The band gap of BiVO4 (I4_1/amd) is to be brought to 2.592 eV, within 0.020 eV, by choosing the biaxial strain in the (001) plane. The calculations use GPAW with PBEsol. Before these calculations, the structures were relaxed with r2SCAN. Calculations can be done at -2.4, -1.2, 0, +1.2 and +2.4 % and at no other setting.

The search begins at 0 %, with a result of 2.471 eV. This is too low, and one run does not show which way to go, so a second run is made at -1.2 %. It gives 2.353 eV. A straight line through the two latest results crosses the target near +1.2 %. The closest available setting is +1.2 %, and it yields 2.583 eV. This agrees with 2.592 eV to within the tolerance, and the search is complete.